The task is to find, among 10 single layers, a crystal whose electron affinity is 1.9 eV within 0.1 eV. We use rSCAN in VASP 6.6.1 and calculate one candidate after the other. The atomic positions and cell shapes were relaxed with PBE first. Earlier calculations give the band gap of each candidate, listed in the table below.

```json
[
  {"candidate": "Bi2S3", "band gap (eV)": 1.674},
  {"candidate": "BaBi2O4", "band gap (eV)": 3.268},
  {"candidate": "Zr2PtSnSe8", "band gap (eV)": 0.615},
  {"candidate": "Sb2S3", "band gap (eV)": 1.432},
  {"candidate": "Cd2PI", "band gap (eV)": 0.878},
  {"candidate": "InSbTe2Se", "band gap (eV)": 0.247},
  {"candidate": "CrPS4", "band gap (eV)": 1.335},
  {"candidate": "PbO", "band gap (eV)": 2.876},
  {"candidate": "InCl", "band gap (eV)": 3.075},
  {"candidate": "PtTeS", "band gap (eV)": 0.669}
]
```

We pick candidates with one trend in mind. In earlier results for single layers, a larger band gap mostly came with a smaller electron affinity.

Our first run is for Bi2S3, which gives 4.5 eV. The result is above the target. We therefore pick a crystal with a larger band gap, BaBi2O4 (3.268 eV), and get 1.8 eV. The calculation for BaBi2O4 gives 1.8 eV, which meets the target. We needed two runs.